The task is to find the pressure that brings the lattice parameter b of Si2N2O (Cmc2_1) to 5.52 Å, within 0.01 Å, with PBEsol calculations in VASP. No settings other than 0, 1.5, 3 and 6 GPa were accessible to the calculations.

A first calculation at 3 GPa gives 5.46 Å.

The value so far is too low. Since pressure usually shortens the lattice parameters, the next setting is 0 GPa, which gives 5.52 Å.

This falls within the tolerance, which concludes the search.